## Search among crystals that contain indium for a given mean nearest-neighbour distance

Goal: which of 12 crystals that contain indium has a mean nearest-neighbour distance of 2.8481 Å, within 0.0300 Å? Mean nearest-neighbour distance calculated one candidate at a time, with PBEsol in VASP. Candidates and their mean atomic mass, known in advance:

| candidate | mean atomic mass (u) |
|---|---|
| In4Ni3Ag (Im-3m) | 92.9 |
| Lu2InSbO6 (R3) | 68.3 |
| AlIn4SbAs2P2 (C2) | 82.0 |
| Mg2Sc2GaInC4 (I-42m) | 37.1 |
| Al3GaIn8P12 (P1) | 60.0 |
| GaIn3BiP3 (Pmm2) | 89.5 |
| YSc2InN4 (C2/m) | 43.7 |
| ZrIn3 (Cu3Au type) | 108.9 |
| In2Ag3Sn2 (I4mm) | 113.0 |
| InNiBi (half-Heusler) | 127.5 |
| InNiBr3 (Pnma) | 82.6 |
| In4BiSb3 (Cm) | 129.2 |

For crystals that contain indium, a higher mean atomic mass mostly goes with a larger mean nearest-neighbour distance. That is from earlier results. We use it to pick the next candidate.

InNiBi first. Result: 2.7465 Å. Under target, so higher mean atomic mass next. Candidate In4BiSb3, mean atomic mass 129.2 u. Result: 2.8325 Å. This is the crystal we were looking for. The search ends.